On the strain along [0001] under uniaxial stress required for a specified volume per atom in LaScO3 (P6_3/mmc)

The question considered here is which strain along [0001] under uniaxial stress brings the volume per atom of LaScO3 (P6_3/mmc) to 14.84 Å³, to within 0.01 Å³. It is answered by calculations in VASP 6.6.1 with PBEsol. Runs were possible at 0, +1, +2 and +3 % only, and the discussion below is confined to these settings.

Beginning at 0 %, the first run returns 14.78 Å³. At +2 %, the calculation gives 14.89 Å³. This setting was selected because the preceding value was too low and because stretching a crystal usually gives it more volume. A straight line through the last two results reaches the target at about +1.1 %. The nearest available setting is +1 %, which gives 14.83 Å³. As this value is within the tolerance of the target, the search is concluded, having required three runs in total.